We want the biaxial strain in the (10-10) plane at which GePb2Se3 (P-3m1) has a density of 7.701 g/cm³, within 0.006 g/cm³. The calculations for this are done with PBEsol in GPAW 26.7.0. The available settings are -0.5, 0, +0.5 and +1 %, and runs can only be done at these values.

At +1 %, the first calculation gives 7.658 g/cm³.

The value so far is too low. Since stretching a crystal usually lowers its density, the next run uses +0.5 %, and it gives 7.700 g/cm³.

That is close enough to the target of 7.701 g/cm³, so the search stops here after two runs.